### Target lattice parameter c of SrZn2Sb2 (P-3m1) via control of pressure

This search determines the pressure that brings the lattice parameter c of SrZn2Sb2 (P-3m1) to 7.52 Å, within 0.01 Å. Calculations use PBEsol and are performed in VASP 6.6.1. Runs are available only at the following settings: 0, 1, 2 and 4 GPa.

The first run is made at 0 GPa and gives 7.61 Å. As pressure usually shortens the lattice parameters, a value that is too high indicates on which side to continue. The next run uses 2 GPa and yields 7.48 Å. A straight line through the two most recent results crosses the target at approximately 1.4 GPa. Calculated at 1 GPa: 7.54 Å. Between 1 GPa and 2 GPa, two neighbouring settings, the computed value passes through the target of 7.52 Å. Neither run lies within the tolerance, however. The nearest value, 7.54 Å, belongs to 1 GPa. A linear fit through both results reaches the target at about 1.3 GPa.

Summary of all runs, in the order carried out:

| pressure (GPa) | c (Å) |
|---|---|
| 0 | 7.61 |
| 2 | 7.48 |
| 1 | 7.54 |